This search seeks the strain along [010] under uniaxial stress for which the density of HfMo2N3 (C2/m) equals 10.81 g/cm³ within 0.01 g/cm³. All runs are r2SCAN calculations in VASP 6.6.1. Only the settings -1.6, -0.8, 0, +0.8 and +1.6 % are available for calculation.

At 0 %, the first run yields 10.76 g/cm³. The search has so far given a value that is too low. We used the fact that stretching a crystal usually lowers its density to choose the next setting. That setting is -0.8 %. The result is 10.80 g/cm³. The deviation from 10.81 g/cm³ is within the tolerance. In total, the search took two runs.